**Which biaxial strain in the (001) plane gives Si2GeSn (P-4m2) the wanted mean nearest-neighbour distance**

The aim is the biaxial strain in the (001) plane at which the mean nearest-neighbour distance of Si2GeSn (P-4m2) comes to 2.492 Å, within 0.002 Å. The runs use PBE in GPAW 26.7.0. Only the settings -1.5, -0.75, 0, +0.75 and +1.5 % can be computed.

The search starts at −1.5 %, which gives 2.484 Å. It is known that stretching a crystal usually moves its atoms apart. The value so far is too low, so the search continues with 0 %, which yields 2.500 Å. A straight line through the two latest results meets the target near −0.75 %, so the next run uses −0.75 % and gives 2.492 Å. This is within the tolerance, so the search ends.